# Matching a target maximum zone-centre phonon frequency without LO shift among crystals that contain chromium

Target: a maximum zone-centre phonon frequency without LO shift of 274 cm⁻¹, within 10 cm⁻¹. Candidates: 16 crystals that contain chromium. Method: MACE-MPA-0 in MACE 0.3.16, one calculation per candidate. Here is the mean nearest-neighbour distance for each candidate, taken from earlier calculations.

| candidate | structure | mean nearest-neighbour distance (Å) |
|---|---|---|
| CrW2CN2 | Imm2 | 2.05 |
| NbCrMo2N4 | P-3m1 | 2.15 |
| CrMo2N3 | P-3m1 | 2.12 |
| TaCrC2 | P4/mmm | 2.15 |
| Cr2GaAuO4 | C2/m | 2.06 |
| MnCrO4 | P2_1/m | 1.92 |
| CrCoCuPb | F-43m | 2.71 |
| CrCoRuSi | F-43m | 2.51 |
| Hf4CrN5 | I4/m | 2.20 |
| Ta6Cr7 | R-3m | 2.58 |
| HfTiCrN3 | P3m1 | 2.12 |
| Cr2AsP | Pmn2_1 | 2.37 |
| Cr4AlAuS8 | F-43m | 2.35 |
| CrFeO3 | R32 | 2.02 |
| MgCr4O8 | F-43m | 1.96 |
| TiCrH | Amm2 | 1.83 |

In earlier results for crystals that contain chromium, a lower maximum zone-centre phonon frequency without LO shift mostly came with a larger mean nearest-neighbour distance, so the mean nearest-neighbour distance serves as a guide. The first candidate is CrW2CN2, with a maximum zone-centre phonon frequency without LO shift of 602 cm⁻¹. Above target. Next is Cr2AsP, chosen for its larger mean nearest-neighbour distance (2.37 Å), and it gives 319 cm⁻¹. Too high, so the next pick has a larger mean nearest-neighbour distance. That is Ta6Cr7, at 2.58 Å, and it comes out at 282 cm⁻¹. This crystal meets the target, so the search is done.